Using optB88-vdW in CP2K, we search for the pressure that gives PtWSe4 (P2/m) a lattice parameter c of 6.558 Å, within a tolerance of 0.001 Å. Calculations can be done at 0, 0.5, 1 and 1.5 GPa and at no other settings.

A first run at 0 GPa comes out at 6.567 Å. We are too high at the moment. Recall that pressure usually shortens the lattice parameters. Following that, we try 0.5 GPa next, which gives 6.564 Å.

The last two runs, joined by a straight line, point to roughly 1.50 GPa. We take 1.5 GPa, the nearest option, which gives 6.558 Å. This is within the tolerance, and no further runs are needed.